Goal: the strain along [010] under uniaxial stress that brings the uniaxial stress of MoP2 (C2/m) to 5.8 GPa, within 0.6 GPa. Each run is a calculation with PBEsol in VASP 6.6.1. For reference, the settings that can be run are -2, -1, +1 and +2 %. Values in between cannot be computed directly.

Starting at +1 %, the calculation gives 2.9 GPa.

So far the result is too low. It is known that more stretching needs more tensile stress. That points to +2 % as the next setting, and it gives 5.5 GPa.

This lies within the tolerance of the target, so the search ends here.